The question is which of 12 crystals of space group R32 that contain oxygen has a minimum direct gap of 3.595 eV, within 0.100 eV. The minimum direct gap is calculated with r2SCAN in GPAW, for one candidate at a time. The candidates and their known values of mean atomic mass are shown below.

```
candidate    mean atomic mass (u)
Sc2ZrPbO6                   48.43
LuYSc2O6                    44.98
RbZn2BCl2O3                 38.44
SrAl2B2O7                   22.93
ZrIn2SnO6                   53.56
ScInO3                      41.55
HfAl2PbO6                   53.56
ScAlO3                      23.99
SrTiBi2O6                   64.94
ScGaO3                      32.54
LuYAl2O6                    41.38
CaZrIn2O6                   45.69
```

The choice is guided by earlier results. For crystals of space group R32 that contain oxygen, those with a higher mean atomic mass mostly show a smaller minimum direct gap.

1. First, RbZn2BCl2O3 is calculated. The result is 4.765 eV.
2. This is too high. So the next candidate should have a higher mean atomic mass. It is Sc2ZrPbO6, with a mean atomic mass of 48.43 u. It gives 2.771 eV.
3. A straight line through the last two results puts the target at a mean atomic mass of about 44.30 u. Of the candidates left, LuYSc2O6 comes nearest, at 44.98 u. It gives 4.218 eV.
4. By a linear estimate, the target needs a mean atomic mass of about 46.47 u. Among the remaining crystals, CaZrIn2O6 is closest (45.69 u). It gives 3.537 eV.

So this crystal meets the target of 3.595 eV. The search stops.